Finding a crystal with a target formation energy among crystals that contain aluminium

We want to find which of 13 crystals that contain aluminium has a formation energy of -0.521 eV/atom, within 0.020 eV/atom. We calculate the formation energy for one candidate at a time with PET-MAD-S 1.6 in UPET.

The following table shows the mean nearest-neighbour distance of the candidates, which earlier calculations provide.

```json
[
  {"candidate": "LaAl3Cu", "structure": "I4mm", "mean nearest-neighbour distance (Å)": 2.6014},
  {"candidate": "Al2In3As2P3", "structure": "Imm2", "mean nearest-neighbour distance (Å)": 2.4758},
  {"candidate": "AlIn3AsP3", "structure": "Pmmm", "mean nearest-neighbour distance (Å)": 2.6462},
  {"candidate": "Al2GaInSbAs3", "structure": "P2_1", "mean nearest-neighbour distance (Å)": 2.5101},
  {"candidate": "Al2GaSb3", "structure": "P3m1", "mean nearest-neighbour distance (Å)": 2.6688},
  {"candidate": "AlGa3AsP3", "structure": "P3m1", "mean nearest-neighbour distance (Å)": 2.3787},
  {"candidate": "Al2Ga2SbAs3", "structure": "C2", "mean nearest-neighbour distance (Å)": 2.4857},
  {"candidate": "Th3Al2", "structure": "P4/mbm", "mean nearest-neighbour distance (Å)": 3.0038},
  {"candidate": "Ta3Al3C5", "structure": "P6_3/mmc", "mean nearest-neighbour distance (Å)": 2.0785},
  {"candidate": "AlIn4As3P2", "structure": "C2", "mean nearest-neighbour distance (Å)": 2.4971},
  {"candidate": "Al4GaInN6", "structure": "Pm", "mean nearest-neighbour distance (Å)": 1.9103},
  {"candidate": "Al2Mo3", "structure": "P4/mbm", "mean nearest-neighbour distance (Å)": 2.5091},
  {"candidate": "Al6SbAs3N2", "structure": "P3m1", "mean nearest-neighbour distance (Å)": 2.1898}
]
```

The choice follows a trend from earlier results. In crystals that contain aluminium, the formation energy is mostly higher when the mean nearest-neighbour distance is larger. For the first candidate, AlIn4As3P2, we obtain -0.431 eV/atom. With the result above the target, we turn to a smaller mean nearest-neighbour distance. The candidate AlGa3AsP3 has a mean nearest-neighbour distance of 2.3787 Å and gives -0.539 eV/atom. The result falls within the tolerance, so this is the crystal the search is after.